### Finding the share of Bi replaced by Sb that gives Bi2S2O (P4/nmm) a set lattice parameter c

At which share of Bi replaced by Sb does Bi2S2O (P4/nmm) reach a lattice parameter c of 13.9604 Å, within 0.0004 Å? HSE06+D3 calculations in VASP answer this. The available settings are 0, 5, 12.5 and 25 %, and no others.

First, at 25 %, the result is 13.8792 Å. Since the first run, at an end setting, already gave a value that is too low, only one side is left. Next: 12.5 %, giving 13.9606 Å. This matches 13.9604 Å within the tolerance. The search ends after two runs. Exactly 13.9604 Å would need about 12.53 %, by interpolation between runs.